## Finding the biaxial strain in the (001) plane that gives RbNb2O5 (Cmmm) a chosen mean nearest-neighbour distance

For RbNb2O5 (Cmmm), the mean nearest-neighbour distance is to be brought to 2.0962 Å within 0.0010 Å by choosing the biaxial strain in the (001) plane. Runs use rev-vdW-DF2 in CP2K. The choice is restricted to -2.25, -1.5, -0.75 and 0 %.

Starting at 0 %, the value comes out at 2.1170 Å.

The value so far is too high. Since stretching a crystal usually moves its atoms apart, the next setting is -0.75 %, on the side this points to. It gives 2.1114 Å.

The last two runs, joined by a straight line, point to about -2.79 %. The run is made at -2.25 %, the nearest setting, and gives 2.0960 Å.

That is within the tolerance, so the search ends here.